The question here is the biaxial strain in the (001) plane at which FeCoCuPd (Pmmm) attains a strain normal to the plane of 1.385 %, within 0.300 %, and it is answered by calculations with PET-OMat-S in UPET 0.3.1. Runs could be performed at -3, -1.5, +1.5 and +3 % and at no other settings.

The first run, at -3 %, gives 2.749 %.

The value so far was too high. Since a crystal that is stretched in a plane usually gets thinner across it, the next run moved to -1.5 %, which gave 1.430 %. With 1.430 % at -1.5 %, the search ends after two runs.